Which of these 14 crystals that contain bismuth has a formation energy of -0.38 eV/atom, within 0.09 eV/atom? The formation energy is calculated with PBEsol in VASP, one candidate at a time.

Here is the volume per atom for each candidate, taken from earlier calculations.

```
candidate           volume per atom (Å³)
SrTaPbBiO6 (Amm2)                 16.562
AgBiPI (R3m)                      25.711
LiAgBi2O6 (R32)                   12.973
Sr2HgBi2 (Ibam)                   34.731
AlBiO4 (P6_3mc)                   25.805
In5Ni2Ag2Bi (P3m1)                20.613
AlGa2Bi3 (I-4m2)                  31.829
Co2CuBiO4 (C2/m)                  11.214
KTi2BiO6 (P4/mmm)                 11.763
KSn2BiO6 (Amm2)                   13.685
Pd2BiSb (P-6m2)                   21.169
Cd3BiAs2P (P-6m2)                 29.745
In4BiSbP2 (Pmm2)                  30.443
Ta3BiN4O4 (Cm)                    14.154
```

In earlier results for crystals that contain bismuth, the ones with a larger volume per atom have mostly had a higher formation energy too. We use this to pick the next candidate.

First up is AgBiPI. Its formation energy comes out at -0.09 eV/atom. The result is above the target, so the next candidate should have a smaller volume per atom. Pd2BiSb, with 21.169 Å³, comes out at -0.38 eV/atom. That matches the target of -0.38 eV/atom, so the search ends here.